The aim of this series is to determine at which biaxial strain in the (0001) plane the volume per atom of GaInSbN (R3m) reaches 22.328 Å³, within 0.060 Å³. Calculations with MACE-MPA-0 in MACE are used to answer this. The available settings are limited to -1, 0, +1 and +2 %, and calculations at intermediate values are not possible.

The initial run was made at 0 % and produced 22.224 Å³. The value obtained so far is too low. Since stretching a crystal usually gives it more volume, the next run was made at +1 %, which gives 22.509 Å³. The search ends without a setting that satisfies the tolerance. The target of 22.328 Å³ falls between the results for the adjacent settings 0 % and +1 %, and both remain outside the tolerance. Of these, 0 % comes closest, giving 22.224 Å³. A straight line between the two results would reach the target at about +0.4 %.